# Matching a substitution energy within point defects in crystals that contain aluminium

The goal is to find, among 11 point defects in crystals that contain aluminium, one with a substitution energy of 2.49 eV ± 0.10 eV. Each candidate is calculated with PBE in CP2K 2026.2. Earlier calculations give the following values of change in volume per atom for the candidates.

| candidate | crystal structure | defect | change in volume (%) |
|---|---|---|---|
| CaAl2 | cubic Laves | Ge-doped, cell of 24 atoms | -0.337 |
| Al4SbAs3 | Pmm2 | Se-doped, cell of 32 atoms | -1.455 |
| YAl3 | Cu3Au type | Pb-doped, cell of 32 atoms | 2.022 |
| ScAl2P3 | P-6m2 | Se-doped, cell of 24 atoms | 1.198 |
| TiTaAl6 | P4/mmm | Pb-doped, cell of 32 atoms | 2.394 |
| Al2Ru | Fddd | Cd-doped, cell of 24 atoms | 2.063 |
| Al2SbP | R3m | Sn-doped, cell of 28 atoms | -0.125 |
| Al3SbAs2 | I-4m2 | S-doped, cell of 30 atoms | -2.606 |
| AlGa2InP4 | P-4m2 | N-doped, cell of 32 atoms | -3.577 |
| Al2SbAs | P-4m2 | S-doped, cell of 32 atoms | -0.296 |
| Al3InC3 | P-6m2 | Tl-doped, cell of 28 atoms | 0.378 |

In earlier results for point defects in crystals that contain aluminium, the substitution energy is mostly higher where the change in volume per atom is larger. The search relies on this within these crystals. For Tl-doped Al3InC3, the first candidate, the calculated substitution energy is 0.54 eV. Since the value is too low, we choose Pb-doped TiTaAl6, whose change in volume per atom is larger at 2.394 %. The result is 2.53 eV. The search therefore ends here, with this crystal as the one sought.